The study seeks the strain along [001] under uniaxial stress at which PdPt2IrSi4 (Pm) has a volume per atom of 14.55 Å³, within 0.01 Å³. We run PBEsol in VASP to find it. Runs are available at -2.4, -1.6, -0.8 and 0 % and at no other setting.

The search begins at 0 %, which gives 14.59 Å³. With the value too high, the study turns to the side that the physics favours, because stretching a crystal usually gives it more volume. It runs -0.8 % and obtains 14.55 Å³. This falls inside the tolerance, and no further run is needed.